Choosing from crystals of space group P3m1 that contain sulfur on the basis of minimum optical phonon frequency

Which of 13 crystals of space group P3m1 that contain sulfur has a minimum optical phonon frequency of 16.50 cm⁻¹, within 2.00 cm⁻¹? The minimum optical phonon frequency is calculated for one candidate at a time with PET-OMAD-S in UPET 0.3.1. Each candidate's mean atomic mass, known beforehand, is given in the table below.

| candidate | mean atomic mass (u) |
|---|---|
| Ba2NiPtS6 | 72.1 |
| Zn3BeSeS3 | 47.5 |
| AlAgS2 | 49.7 |
| Cu2TeS | 71.7 |
| Mg3TeS2 | 44.1 |
| Zn2CdTeS2 | 72.5 |
| CdHg5Te3S3 | 132.9 |
| MgZn2S3 | 41.9 |
| Hg4Te2SeS | 146.1 |
| ZnPbSeS | 95.9 |
| Zn3HgSe2S2 | 77.3 |
| Zn6CdHgS8 | 60.1 |
| Cd3Hg3SeS5 | 98.2 |

Within crystals of space group P3m1 that contain sulfur, earlier work shows that a lower minimum optical phonon frequency is mostly found together with a higher mean atomic mass, and candidates are chosen accordingly. Starting with Hg4Te2SeS, one obtains 10.75 cm⁻¹. With the result below the target, CdHg5Te3S3 follows, having a mean atomic mass of 132.9 u, which is lower. Its result is 14.49 cm⁻¹. The value lies below the target, so Cd3Hg3SeS5, whose mean atomic mass of 98.2 u is lower, is calculated next, giving 16.85 cm⁻¹. That result is within the tolerance, and this crystal is therefore the one sought.